Target: a mean nearest-neighbour distance of 1.901 Å for SiSn3O8 (C2/m), to within 0.001 Å, by varying the biaxial strain in the (001) plane. Calculations were done with PBEsol in VASP 6.6.1. The settings open to us are limited to -1, -0.5, 0, +0.5 and +1 %.

The first run, at +1 %, gives 1.908 Å. Stretching a crystal usually moves its atoms apart, as is well established. With the value too high, the search moves to 0 % and obtains 1.903 Å. A straight line through the last two runs reaches the target at about -0.40 %. The nearest available setting is -0.5 %, which gives 1.901 Å. That is within the tolerance of the target, so the search stops here.